# Setting the strain normal to the plane of Cd2SnSe3 (I4/mmm) by varying the biaxial strain in the (100) plane

For Cd2SnSe3 (I4/mmm), the strain normal to the plane depends on the biaxial strain in the (100) plane. The aim is a strain normal to the plane of 1.051 %, within 0.200 %. We calculate it with PBE in VASP. Calculations are available only at the following settings: -2.4, -1.2, +1.2 and +2.4 %.

The first setting is +1.2 %. It gives -1.060 %. The current value is too low. We recall that a crystal that is stretched in a plane usually gets thinner across it. This points to -1.2 % as the next setting, and the calculation gives 1.169 %. That value falls within the tolerance, and the search stops here.